The task is to determine the pressure that brings the density of IrOsSe4 (P2/m) to 9.11 g/cm³ ± 0.02 g/cm³, by calculations with rVV10 in the unnamed plane-wave code. Calculations are available only at 0, 1, 2 and 3 GPa.

Run one is made at 1 GPa and gives 9.27 g/cm³.

So far the result is too high. It is known that pressure raises the density. The search therefore moves to 0 GPa, which gives 9.11 g/cm³. With the target at 9.11 g/cm³, the result falls within the tolerance. The search therefore stops.